What strain along [001] under uniaxial stress brings the transverse strain of WSi2 (I4/mmm) to a target value

Here the goal is a transverse strain of −0.16 % for WSi2 (I4/mmm), within 0.03 %, and the setting to vary is strain along [001] under uniaxial stress. All runs use PBEsol in CP2K. Settings other than -2, -1, +1 and +2 % could not be run, so only those values are covered.

I began at −2 % and got 0.36 %. Here the physics helps: a crystal that is stretched in one direction usually shrinks across it. With the current value too high, the search moves to −1 %, giving 0.18 %. Drawing a straight line through the last two points puts the target near +0.9 %. At +1 %, the closest setting available, the result is −0.17 %. Close enough: the result is within tolerance, and three runs were needed in total.

For reference, this table lists every run from the steps above, in order.

| strain (%) | transverse strain (%) |
|---|---|
| −2 | 0.36 |
| −1 | 0.18 |
| 1 | −0.17 |